Using CP2K with PBE, I determine at which strain along a shortest lattice vector under uniaxial stress the ionisation energy of GeSnBi4Te8 (single layer) is 4.003 eV, to within 0.007 eV. All structures used here had first been relaxed with PBEsol. The protocol allows runs at -1, 0, +1 and +2 % and at no other settings.

I start at 0 %. The result is 4.054 eV. This is too high. With only one run, I cannot tell which way to go, so I try +2 % next. It gives 4.151 eV. From a straight line through the last two results, I expect the target near -1.1 %. At -1 %, the nearest setting I can use, the result is 4.002 eV. The result lies within the tolerance. I end the search after three runs.